Target minimum direct gap: 1.559 eV, within 0.100 eV. Candidates: 10 crystals of space group P2_1/m. Calculated one by one, rVV10, the unnamed code.

The table lists the mean nearest-neighbour distance for each candidate. These values come from earlier calculations.

| candidate | mean nearest-neighbour distance (Å) |
|---|---|
| SnH9C3Br | 1.282 |
| PbSeO3 | 1.905 |
| SnH9C3I | 1.297 |
| WMoTeS3 | 2.488 |
| SnH9C3Cl | 1.270 |
| CrMoO6 | 1.716 |
| ZnGeO2 | 1.955 |
| SiH9C3Cl | 1.228 |
| MoO3 | 1.777 |
| PbH9C3Cl | 1.295 |

For crystals of space group P2_1/m, a larger mean nearest-neighbour distance mostly goes with a smaller minimum direct gap. That is from earlier results. We use it to pick the next candidate.

WMoTeS3 first. Result: 1.118 eV. Too low a result points to a smaller mean nearest-neighbour distance, and ZnGeO2, at 1.955 Å, is calculated next, yielding 1.602 eV. ZnGeO2: 1.602 eV. On target. Finished.